## Pressure as a route to a target lattice parameter a in Zn4TeS3 (Cm)

At which pressure does the lattice parameter a of Zn4TeS3 (Cm) reach 14.279 Å, within 0.020 Å? Calculations with PBE in VASP 6.6.1 answer this. A run can be set up at 0, 2, 4, 6 and 8 GPa, but not at any other setting.

At 2 GPa, the first value is 14.613 Å.

So far the result is too high. It is known that pressure usually shortens the lattice parameters. This points to 4 GPa as the next setting, which gives 14.486 Å.

By a linear estimate from the last two runs, the target lies at about 7.3 GPa. The next run uses the nearest setting, 8 GPa, and gives 14.271 Å.

This is within the tolerance, and the search ends after three runs.